Which of 12 crystals of space group F-43m has a minimum optical phonon frequency of 112.6 cm⁻¹, within 5.0 cm⁻¹? The minimum optical phonon frequency is calculated for one candidate at a time, with PBEsol in GPAW 26.7.0. For each candidate, the bulk modulus has already been calculated. These values are collected in the following table.

| candidate | bulk modulus (GPa) |
|---|---|
| NbMnAlCo | 220 |
| TiAlCuPt | 179 |
| CsKPtF6 | 17 |
| KAl2Ga | 39 |
| CsKNiF6 | 20 |
| CsKPdF6 | 16 |
| Li2AgPb | 48 |
| LiCdPtSn | 100 |
| TiIrWMo | 277 |
| TaNbW2 | 258 |
| HfInFeCo | 184 |
| TiTaIrMo | 253 |

The choice is guided by earlier results for crystals of space group F-43m, which show that those with a higher bulk modulus mostly have a higher minimum optical phonon frequency.

Starting with NbMnAlCo, the minimum optical phonon frequency is found to be 221.1 cm⁻¹. The result exceeds the target. The next candidate therefore has a lower bulk modulus: CsKPtF6 (17 GPa), which gives 31.8 cm⁻¹. From the last two results, a linear estimate places the target near a bulk modulus of 104 GPa. LiCdPtSn, with 100 GPa, is the nearest candidate left and gives 112.6 cm⁻¹. This agrees with the target of 112.6 cm⁻¹ within the tolerance, which identifies the crystal sought after three runs.